Setting the Fermi velocity of NiSnAs2 (R3m) by adjusting the strain along [11-20] under uniaxial stress

I search for the strain along [11-20] under uniaxial stress at which the Fermi velocity of NiSnAs2 (R3m) comes to 5.023 ×10⁵ m/s, accepting a deviation of 0.005 ×10⁵ m/s. Each run is a PBE calculation in CP2K. The settings available to me are -2, -1, 0, +1 and +2 %, and nothing in between.

I start at 0 %, which gives 4.997 ×10⁵ m/s. The value is below the target. To learn which direction raises it, I run a second point at +2 % and get 4.944 ×10⁵ m/s. I draw a straight line through the last two results. It meets the target near -1.0 %, so I run at -1 %, the closest setting, and get 5.020 ×10⁵ m/s. The result lies within the tolerance, and I end the search.